# Young's modulus target across crystals that contain chromium

Goal: among 12 crystals that contain chromium, find one with a Young's modulus of 86.49 GPa, within 7.00 GPa. Young's modulus is calculated one candidate at a time with SevenNet-l3i5 in SevenNet. Earlier calculations supply mean nearest-neighbour distance for all candidates, listed below.

\begin{tabular}{lrr}
\hline
candidate & structure & mean nearest-neighbour distance (Å) \\
\hline
Rb2NaCrF6 & Fm-3m & 2.212 \\
TiCr2Ge6 & C222 & 2.579 \\
HfTi4CrN6 & P3m1 & 2.119 \\
Ti4Cr2AlSn & R-3m & 2.651 \\
NbCr2MoN2 & P4mm & 2.106 \\
Ta3CrO8 & Immm & 2.013 \\
CrW3MoN5 & P3m1 & 2.142 \\
CrFeNi4S8 & F-43m & 2.199 \\
MnCrSb2 & Pnnm & 2.726 \\
Hf2Cr3CN4 & R-3m & 2.147 \\
CrAl10W & P312 & 2.724 \\
HfCrN2 & P4/mmm & 2.188 \\
\hline
\end{tabular}

Guide for the selection: in earlier results for crystals that contain chromium, mean nearest-neighbour distances and Young's moduli mostly move in opposite directions.

First candidate: Hf2Cr3CN4. Young's modulus: 265.55 GPa. Result too high. Next candidate CrAl10W, mean nearest-neighbour distance 2.724 Å, larger than before. Result 103.51 GPa. This is too high, so a crystal with a larger mean nearest-neighbour distance comes next: MnCrSb2, whose mean nearest-neighbour distance is 2.726 Å. It gives 86.31 GPa. Match found after three runs: this is the crystal that was sought.